This search covers 10 films that contain niobium. The target is a surface energy of 1.333 J/m², within 0.030 J/m². We run r2SCAN in VASP 6.6.1 for one candidate at a time. For each candidate, the mean nearest-neighbour distance is known from earlier work. Here are the values.

| candidate | crystal structure | film | mean nearest-neighbour distance (Å) |
|---|---|---|---|
| TaNb2CN2(110) | I4mm | 8.8 Å | 2.14 |
| TiNbO4(100) | Cmmm | 9.9 Å | 1.92 |
| Nb3MoCN2(100) | I4mm | 6.5 Å | 2.09 |
| Nb2Cr2CN(110) | P4mm | 8.6 Å | 2.04 |
| HfNbNO3(100) | P2_1 | 5.0 Å | 1.95 |
| Hf4NbC3N2(010) | Imm2 | 6.8 Å | 2.20 |
| TiNbRu2(110) | Heusler | 4.4 Å | 2.55 |
| NbWSi4(100) | Cmmm | 4.6 Å | 2.51 |
| Zr2NbCN2(010) | Imm2 | 9.1 Å | 2.17 |
| TiNbN2(001) | I4_1/amd | 8.6 Å | 2.11 |

Earlier results for films that contain niobium show a pattern. Those with a larger mean nearest-neighbour distance mostly have a higher surface energy. This guides our choice.

1. We start with TiNbN2(001). Its surface energy comes out as 1.405 J/m².
2. Too high. We move to a smaller mean nearest-neighbour distance and choose Nb2Cr2CN(110), whose mean nearest-neighbour distance is 2.04 Å. The result is 2.010 J/m².
3. The result for Nb2Cr2CN(110) moved away from the target. This goes against the rule of thumb. So the mean nearest-neighbour distance is not all that counts. We continue the search. A smaller mean nearest-neighbour distance should lower the result, so TiNbO4(100) (1.92 Å) follows and gives 1.021 J/m².
4. A straight line through the last two results reaches the target at a mean nearest-neighbour distance of about 1.96 Å. The nearest remaining candidate is HfNbNO3(100), with 1.95 Å. We get 1.353 J/m².

This matches the target of 1.333 J/m². The search ends here.